Sought here is the biaxial strain in the (001) plane at which Pt3Rh (Cu3Au type) attains a maximum zone-centre phonon frequency without LO shift of 208.04 cm⁻¹, within 0.60 cm⁻¹, as calculated with PBEsol in the unnamed code. For this search, the permitted settings are -1.2, 0, +1.2 and +2.4 % and no others.

The search begins at 0 %, which gives 210.24 cm⁻¹.

Too high so far. A single run cannot show the direction, so the next run is at -1.2 %, which gives 217.61 cm⁻¹.

Since the last step moved away from the target, the search turns to +1.2 % on the other side, which gives 208.20 cm⁻¹.

Since the result falls within the tolerance of the target, the search ends.